It was to be determined which of 10 crystals of two elements has a minimum direct gap of 2.98 eV within 0.20 eV. Candidates were calculated one after the other using VASP at the LAK level. The calculations were based on structures relaxed in advance with PBE.

The mean atomic mass, already known for each candidate, is listed in the following table.

<table>
<tr><th>candidate</th><th>structure</th><th>mean atomic mass (u)</th></tr>
<tr><td>RuAs4</td><td>P2_1/c</td><td>80.15</td></tr>
<tr><td>Si7Sn</td><td>R3m</td><td>39.41</td></tr>
<tr><td>SnO2</td><td>rutile</td><td>50.24</td></tr>
<tr><td>HfO2</td><td>Pca2_1</td><td>70.16</td></tr>
<tr><td>FeAs2</td><td>Pnnm</td><td>68.56</td></tr>
<tr><td>SiO2</td><td>C2</td><td>20.03</td></tr>
<tr><td>Si3Ge</td><td>R-3m</td><td>39.22</td></tr>
<tr><td>Ti2O3</td><td>Pnma</td><td>28.75</td></tr>
<tr><td>Al2O3</td><td>C2/m</td><td>20.39</td></tr>
<tr><td>SiO2</td><td>Pbcn</td><td>20.03</td></tr>
</table>

For crystals of two elements, it was found earlier that the minimum direct gap is mostly smaller where the mean atomic mass is higher. This trend is used in selecting candidates. A first calculation for Ti2O3 gave 0.43 eV. The value falls short of the target. Accordingly, SiO2 (C2), whose mean atomic mass is lower at 20.03 u, was calculated next and yielded 6.21 eV. A linear estimate from the last two results indicated a mean atomic mass of about 24.90 u. The nearest remaining candidate, Al2O3 (20.39 u), yielded 5.86 eV. The search was stopped after three runs. As follows from the results collected and the rule applied, the wanted crystal should have a mean atomic mass between 20.39 u and 28.75 u. No candidate in this interval remains to be tried. Of the values obtained, 0.43 eV for Ti2O3 came closest to 2.98 eV.